Among 12 crystals of three elements, one with a volume per atom of 17.0 Å³, within 0.4 Å³, is sought. Candidates are calculated one at a time with MACE-MPA-0 in MACE 0.3.16.

The mean atomic mass of each candidate is already known:

| candidate | mean atomic mass (u) |
|---|---|
| InPt2Ir (P4/mmm) | 174.30 |
| GdCuSn (P6_3mc) | 113.17 |
| InBiO3 (R3c) | 74.36 |
| PdIr3Si8 (Cmmm) | 75.65 |
| PdPtS2 (P-3m1) | 91.41 |
| CoAuSn (I4/mmm) | 124.87 |
| CoAgSn2 (Pmn2_1) | 101.06 |
| Cr2CN (P-3m1) | 32.50 |
| Nb4VSi (P4/mcc) | 75.11 |
| CoNiSi (half-Heusler) | 48.57 |
| VNiO3 (Cmcm) | 31.53 |
| B3P2N (Imm2) | 18.06 |

Among crystals of three elements, a higher mean atomic mass mostly goes with a larger volume per atom, according to earlier results. The choice of candidate follows this.

The first calculation, for PdIr3Si8, gives 15.8 Å³. That is too low, so a crystal with a higher mean atomic mass comes next: PdPtS2, with 91.41 u. It gives 16.9 Å³. This crystal meets the target within the tolerance, which ends the search.